The question here is at which biaxial strain in its plane the ionisation energy of NiCl2 (single layer) reaches 7.82 eV, within 0.02 eV. Calculations with HSE06 in Quantum ESPRESSO answer it. For the crystal structures, a relaxation with another method, PBEsol, was done first. One thing to be aware of is that the setting cannot be varied freely. Runs are possible at -1.2, 0, +1.2 and +2.4 % and at no other values.

At +1.2 %, the starting point, the result is 8.02 eV. This is above the target. With only one point it is not clear in which direction to move, so I tried 0 % next, which gives 7.92 eV. A linear estimate from the last two runs suggests -1.2 %. I ran the nearest available setting, -1.2 %, and got 7.81 eV. Since this is within the tolerance, the search is finished, with three runs in total.